In search of the right thickness of a hydrogen-capped film with (11-20) faces: the ionisation energy of SiGe3 (P3m1)

The aim here is to find the thickness of a hydrogen-capped film with (11-20) faces at which SiGe3 (P3m1) attains an ionisation energy of 5.11 eV, to within 0.03 eV. The answer comes from calculations with HSE06, run in VASP 6.6.1. The crystal structures used here had previously been relaxed with PBEsol. Calculations are available only at the following settings: 5.9, 7.9, 9.9 and 11.9 Å.

At 11.9 Å, the starting point, the calculation returns 4.79 eV.
The search began at the very edge of the available settings, and that first result fell short. The next step was therefore 7.9 Å, and it produced 5.11 eV.
The result falls within the tolerance, which concludes the search.